**Selection of a crystal with a given density of states at the Fermi level from crystals of space group P4/mmm**

Among 8 crystals of space group P4/mmm, a crystal with a density of states at the Fermi level of 1.085 states/eV per atom (tolerance 0.020 states/eV per atom) is sought. Each candidate is calculated separately with PBEsol in Quantum ESPRESSO. Earlier calculations give the following values of volume per atom for the candidates.

```
candidate	volume per atom (Å³)
NbPb2BiO6	15.0
Mn2FePd	12.5
Au2HgN	21.9
MnCo	10.1
VPb2BiO6	14.1
BaSrTa2O6	13.3
MgCoNi2C	10.6
TaPb2BiO6	15.0
```

Selection rule, valid for crystals of space group P4/mmm: a larger volume per atom mostly indicates a lower density of states at the Fermi level, according to earlier results. Starting with VPb2BiO6, the calculation yields a density of states at the Fermi level of 0.170 states/eV per atom. To raise the result, MnCo is chosen, whose volume per atom is smaller (10.1 Å³). Its value is 1.098 states/eV per atom. This crystal meets the criterion, which concludes the search.